One candidate at a time, calculations with PBE in SIESTA determine the mean nearest-neighbour distance until one of 9 crystals that contain tin gives 2.201 Å within 0.030 Å. The following table lists the mean atomic mass of each candidate, which is already known.

| candidate | structure | mean atomic mass (u) |
|---|---|---|
| CoNi3Sn4 | P2/m | 88.73 |
| Cu3Ag3Sn2 | Pm | 93.96 |
| SrSnO3 | I4/mcm | 50.87 |
| Si8GeSnPb2 | Cm | 69.20 |
| AuPd2Sn | Ama2 | 132.13 |
| InAuPd3Sn | P3m1 | 124.96 |
| WSnO5 | Pmn2_1 | 54.65 |
| SrAl2SnO6 | P4/mmm | 35.63 |
| Cu4AgPdSn2 | R3m | 88.24 |

Among crystals that contain tin, a higher mean atomic mass mostly goes with a larger mean nearest-neighbour distance, according to earlier results. The search uses this to choose candidates. A calculation for CoNi3Sn4, the first candidate, gives a mean nearest-neighbour distance of 2.587 Å. The value is too high, so SrSnO3, with a lower mean atomic mass of 50.87 u, comes next and gives 2.201 Å. This crystal meets the target of 2.201 Å, so no further candidate follows.